### Search for a target Debye temperature among crystals of space group R3

The target was a Debye temperature of 323.4 K, within 20.0 K, and the candidates were 14 crystals of space group R3. I calculated them one at a time with PBE in the unnamed plane-wave code. The table below gives the known mean atomic mass of each candidate.

| candidate | mean atomic mass (u) |
|---|---|
| ZnCdGeSnO6 | 46.5 |
| Ga7Sb3As4 | 82.4 |
| MgZnSi2O6 | 24.2 |
| HfTiAlCuO6 | 41.3 |
| Li2NbBiO6 | 41.2 |
| Mg2TiSiO6 | 22.1 |
| ScAl2InO6 | 31.0 |
| Zn4SiGeSn2O12 | 39.6 |
| HfCd2SnO6 | 61.8 |
| Zr4Te3SO4 | 70.3 |
| Mg2ZrTiS6 | 38.0 |
| Li2TaPO6 | 32.2 |
| Sc3GaIn2N6 | 43.2 |
| ZnCdSn2O6 | 51.1 |

In earlier results for crystals of space group R3, the Debye temperature was mostly lower when the mean atomic mass was higher, which I used to pick the next candidate. The first candidate was Zn4SiGeSn2O12, and its Debye temperature came out as 568.3 K. The result was above the target, so the next candidate needed a higher mean atomic mass. I chose HfCd2SnO6 (61.8 u), which gave 429.0 K. Joining the last two results with a straight line gave about 78.6 u for the mean atomic mass needed. I picked Ga7Sb3As4 (82.4 u), the nearest one left, and got 278.7 K. The last two points, on a straight line, pointed to a mean atomic mass of about 76.3 u. Among the remaining crystals, Zr4Te3SO4 with 70.3 u was closest. It gave 310.7 K. With this crystal inside the tolerance, the search was complete after four runs.